We seek the share of In replaced by Ga at which AlIn4As5 (Cm) attains a mean nearest-neighbour distance of 2.482 Å, within 0.002 Å, using PBE calculations in VASP. Calculations are, however, available only at 0, 37.5, 62.5, 87.5 and 100 %, so the answer must be drawn from these settings alone.

The calculation at 0 % returns 2.616 Å. At the extreme setting tried first, the value came out too high. This leaves only the settings on one side of it, and of these 37.5 % is the next to be tried, yielding 2.543 Å. Drawing a straight line through the two most recent results, one expects the target at roughly 69 %. At 62.5 %, the nearest available setting, the value is 2.514 Å.

On a linear estimate, the target should be met at approximately 90 %. The closest setting on offer is 87.5 %, and there the result is 2.489 Å. Taking the last two results to lie on a straight line gives an estimate of about 94 %, and the run is made at the nearest available setting, 100 %. It gives 2.483 Å. This falls within the tolerance, and the search concludes after five runs.

For reference, every run is gathered in the following table, arranged in the order in which it was made.

| share replaced (%) | mean nearest-neighbour distance (Å) |
|---|---|
| 0 | 2.616 |
| 37.5 | 2.543 |
| 62.5 | 2.514 |
| 87.5 | 2.489 |
| 100 | 2.483 |